# Searching among crystals that contain antimony for a given band gap

The task is to find, among 10 crystals that contain antimony, a crystal whose band gap is 0.26 eV, with a tolerance of 0.05 eV. Each candidate is calculated in turn using HSE06 in VASP. All structures had first been relaxed with r2SCAN, and the calculations were then done on them.

The table below gives the mean atomic mass of each candidate, which is known in advance.

| candidate | structure | mean atomic mass (u) |
|---|---|---|
| In3SbP2 | Imm2 | 88 |
| Al4Sb3P | P-43m | 63 |
| Al2Ga3In5Sb10 | Pm | 103 |
| Al3BiSbAs | P3m1 | 81 |
| GeSnSb2Te5 | Cm | 119 |
| AlIn7Sb2N6 | Pm | 72 |
| GaIn2Sb3 | Pm | 111 |
| GaGeSnSb3Te8 | Pm | 118 |
| Al2GaInSb4 | P3m1 | 91 |
| AlGa3SbAsP2 | Cm | 62 |

Earlier results for crystals that contain antimony show that those with a higher mean atomic mass mostly have a smaller band gap. This guides the choice of the next candidate. We start with GaGeSnSb3Te8. Its band gap is 0.00 eV. That is too low, so the next candidate is a crystal with a lower mean atomic mass: GaIn2Sb3, whose mean atomic mass is 111 u. It gives 0.29 eV. This crystal is therefore the one we were looking for, and no further candidates need checking.